Aim: find the pressure at which Sr2TiO4 (I4/mmm) has a change in volume per atom of -3.43 % (tolerance 0.20 %). Method: WC, run in SIESTA. Calculations are limited to the settings 2, 4, 6 and 8 GPa.

At 4 GPa the result is -2.68 %. Since the value is too high and one run cannot show the trend, a run at 2 GPa follows. It gives -1.39 %. A straight line through the last two runs reaches the target at about 5.2 GPa. Nearest available setting is 6 GPa, which gives -3.87 %. No setting meets the tolerance. 4 GPa and 6 GPa are neighbours and the target of -3.43 % lies between their results, but neither is close enough. Closest is 6 GPa, at -3.87 %. A straight line between the two reaches the target at about 5.3 GPa.